### Setting the volume per atom of MgZnO2 (I-42d) by biaxial strain in the (100) plane

At what biaxial strain in the (100) plane does the volume per atom of MgZnO2 (I-42d) reach 11.923 Å³, within 0.004 Å³? Calculations with rigid-ion Morse in LAMMPS answer this. Calculations can be done for -1, -0.5, 0, +0.5 and +1 % and for no other setting.

We start at 0 % and get 11.887 Å³.

So far the result is too low. We know that stretching a crystal usually gives it more volume. That points to +1 %, which gives 11.920 Å³. This meets the target, 11.923 Å³, within the tolerance. The search took two runs.